At which share of Sb replaced by As does the lattice parameter b of Bi2Sb4Te7Se2 (single layer) come to 21.916 Å, within a tolerance of 0.030 Å? To answer this, a series of PBE calculations was run in the unnamed code. Calculations are available only at 0, 25, 50, 75 and 100 %, so the answer can be given only in terms of these settings.

Starting at 25 %, the first run returns 22.205 Å. This is too high, and a single run does not show in which direction the setting should move, so a second run is made at 75 %, giving 21.931 Å. No further calculation is required, as this result already lies within the tolerance.